This search goes through 13 crystals that contain nickel looking for a maximum instantaneous d-shell moment of 3.90 μB, within 0.07 μB. We run PBEsol+DMFT in w2dynamics 1.1.5 on the bands of Quantum ESPRESSO 7.5 on one candidate at a time. All geometries come from an earlier relaxation with PBEsol. The calculations assume a paramagnet at 600 K. We already have the maximum lasting d-shell moment for all candidates from earlier work, as follows.

| candidate | structure | max. lasting moment of a d shell (μB) |
|---|---|---|
| SrTiNiAs2 | I-4m2 | 0.1 |
| Fe2CoNi4Pd | P4/mmm | 2.6 |
| In4Ni | I4_1/a | 0.0 |
| Co6NiPd | Pmm2 | 0.9 |
| InNi4Sn2Sb | I4/mmm | 0.1 |
| FeCo4Ni3 | P-6m2 | 2.0 |
| NdAl2Ni | Cmcm | 0.0 |
| Co3NiCu4 | Pm | 1.2 |
| Co2NiIr | P4/mmm | 0.7 |
| FeNiP | P-62m | 1.0 |
| Mn3Ni2Pt | Pmma | 3.7 |
| FeCo2Ni | P2/m | 2.0 |
| NiCN2 | P6_3/mmc | 1.7 |

We lean on earlier results for crystals that contain nickel, in which a larger maximum lasting d-shell moment mostly goes together with a larger maximum instantaneous d-shell moment.

First up is FeCo2Ni, with a maximum instantaneous d-shell moment of 2.45 μB. Too low. Going to a larger maximum lasting d-shell moment, we tried Mn3Ni2Pt (3.7 μB) and got 3.86 μB. With that, we have found the crystal we wanted, and no further candidates need checking.